Calculations with r2SCAN in VASP locate the biaxial strain in the (0001) plane that brings the in-plane stress of ZrTi2WC4 (R-3m) to −13.085 GPa, within 2.000 GPa. The computed data cover only the settings -3, -1.5, +1.5 and +3 %.

The first run, at −3 %, gives −19.021 GPa.

The result is too low, and because more stretching needs more tensile stress, the correction points toward −1.5 %. The run there gives −9.117 GPa. The target of −13.085 GPa falls between the results of the neighbouring settings −3 % and −1.5 %, and the search ends without a setting that meets it. Linear interpolation suggests about −2.1 %. Of the two, −1.5 % is closer, with −9.117 GPa.